At which biaxial strain in the (111) plane does CsH (CsCl type) have a volume per atom of 26.6 Å³, within 0.1 Å³? Calculations with vdW-DF-C09 in SIESTA provide the answer. Runs exist for 0, +1, +2 and +3 % and for no other settings, so the question has to be answered on this grid.

The first run, at 0 %, gives 25.9 Å³.

Our current result is too low. We know from physics that stretching a crystal usually gives it more volume. This points to +2 % as the next setting, and the calculation gives 26.6 Å³. Since this lies within the tolerance, no further runs are needed. In total the search took two runs.